HfO2 (P2_1/c): the biaxial strain in the (001) plane is sought at which the minimum direct gap equals 4.000 eV within 0.008 eV. Runs use PBEsol in VASP. Runs are available only at 0, +1.5, +3 and +4.5 %.

Run 1 at +3 % yields 3.949 eV. Below target, direction not yet known. A second run at +4.5 % yields 3.886 eV. The last two runs, joined by a straight line, put the target near +1.8 %. The run at +1.5 %, the closest setting available, gives 4.002 eV. The result lies within tolerance. Total: three runs.